### Determination of the pressure at which ZrTaGe2 (Pmm2) attains a target density

The pressure at which the density of ZrTaGe2 (Pmm2) reaches 9.82 g/cm³, within 0.03 g/cm³, was sought by calculations at the PBEsol level with Quantum ESPRESSO. Only the settings 0, 2.5, 5 and 10 GPa can be used for the runs.

The first run, at 10 GPa, gave 10.44 g/cm³. A value that is too high has been obtained up to this point. Since pressure raises the density, the setting 2.5 GPa is selected next, and the result is 9.99 g/cm³.

Drawing a straight line through the last two points yields about −0.3 GPa for the target. The next run was therefore performed at 0 GPa, giving 9.83 g/cm³. The tolerance is met, and the search is concluded with three runs in total.